Minimum direct gap of GaIn3Se4 (Pm) as a function of strain along [100] under uniaxial stress

The goal is the strain along [100] under uniaxial stress at which GaIn3Se4 (Pm) has a minimum direct gap of 0.471 eV, to within 0.010 eV. Runs use PBE+D3(BJ) in VASP. Only the settings -3.6, -2.4, -1.2 and 0 % are available for runs.

The search begins at 0 %, with a result of 0.317 eV. −1.2 % is tried next and gives 0.398 eV. It was the only direction left, because the first run used an extreme setting and its value was too low. A straight line through the last two runs reaches the target at about −2.3 %. The nearest available setting is −2.4 %, which gives 0.467 eV. That is close enough to the target of 0.471 eV, and no further runs are needed.